At which biaxial strain in the (0001) plane does the strain normal to the plane of CaLiAlF6 (P-31c) reach −0.78 % within 0.10 %? Determined by calculations with PET-OMat-S in UPET. Only the settings -1.5, -0.75, +0.75 and +1.5 % are available for runs.

First run at −0.75 % gives 0.72 %. As a crystal that is stretched in a plane usually gets thinner across it, a value that is too high points to +0.75 %. That run gives −0.73 %. That matches −0.78 % within tolerance, and the search stops here, after two runs.